## Finding the biaxial strain in the (0001) plane that gives Si3Ge5 (P3m1) a chosen volume per atom

The volume per atom of Si3Ge5 (P3m1) is to be brought to 23.742 Å³, within 0.050 Å³, by a suitable choice of biaxial strain in the (0001) plane. The calculations use GFN1-xTB in tblite. Runs are possible at 0, +1, +2 and +3 %, and not at any setting in between.

At 0 %, the first run yields 23.429 Å³.

Here the value is too low, and stretching a crystal usually gives it more volume. This points to +1 % as the next setting, which yields 23.766 Å³.

Since this falls within the tolerance, the search is complete after two runs.

An interpolation between the runs places the exact value of 23.742 Å³ at about +0.93 %.